# Which of the films with (110) faces that contain mercury has the wanted work function

I looked for a crystal among 10 films with (110) faces that contain mercury with a work function of 3.71 eV within 0.07 eV, calculating one candidate at a time with PBEsol in VASP. For each candidate, the mean nearest-neighbour distance is known from previous calculations:

<table>
<tr><th>candidate</th><th>crystal structure</th><th>film</th><th>mean nearest-neighbour distance (Å)</th></tr>
<tr><td>HgPtSn(110)</td><td>half-Heusler</td><td>11.3 Å</td><td>2.747</td></tr>
<tr><td>Ti6HgSn3Pb2(110)</td><td>–</td><td>7 Å, Pb at the surface</td><td>2.839</td></tr>
<tr><td>BaHg(110)</td><td>CsCl type</td><td>11.6 Å</td><td>3.415</td></tr>
<tr><td>Ca2CdHg(110)</td><td>–</td><td>10 Å, Cd at the surface</td><td>3.174</td></tr>
<tr><td>Na2HgSn(110)</td><td>F-43m</td><td>7.6 Å</td><td>3.032</td></tr>
<tr><td>MgHg2(110)</td><td>I4/mmm</td><td>10.8 Å</td><td>2.919</td></tr>
<tr><td>LiHg(110)</td><td>CsCl type</td><td>9.2 Å</td><td>2.802</td></tr>
<tr><td>Ti6Zn2HgSn3(110)</td><td>–</td><td>7 Å, Zn at the surface</td><td>2.783</td></tr>
<tr><td>Y3CdHg2Pt3(110)</td><td>–</td><td>8 Å, Hg at the surface</td><td>2.831</td></tr>
<tr><td>CdHgPt2Pb2(110)</td><td>–</td><td>9 Å, Hg at the surface</td><td>2.768</td></tr>
</table>

Earlier results for films with (110) faces that contain mercury point to a rule that holds for most of them: a larger mean nearest-neighbour distance goes with a smaller work function. The candidates were picked on that basis. First candidate: Na2HgSn(110), giving 2.54 eV. The value is too low, so a smaller mean nearest-neighbour distance is needed. HgPtSn(110), at 2.747 Å, gives 4.62 eV. The linear estimate from the last two results is a mean nearest-neighbour distance of about 2.872 Å. The closest remaining candidate is Ti6HgSn3Pb2(110), at 2.839 Å, giving 4.08 eV. A straight line through the last two results puts the target at a mean nearest-neighbour distance of about 2.902 Å. Of those left, MgHg2(110) comes nearest (2.919 Å), and it gives 4.01 eV. After four runs, I have stopped the search with nothing found. The results and the search rule put the mean nearest-neighbour distance of the wanted crystal between 2.919 Å and 3.032 Å, with 3.71 eV as the aim, but no candidate left untried lies in that interval. The closest was MgHg2(110), with 4.01 eV.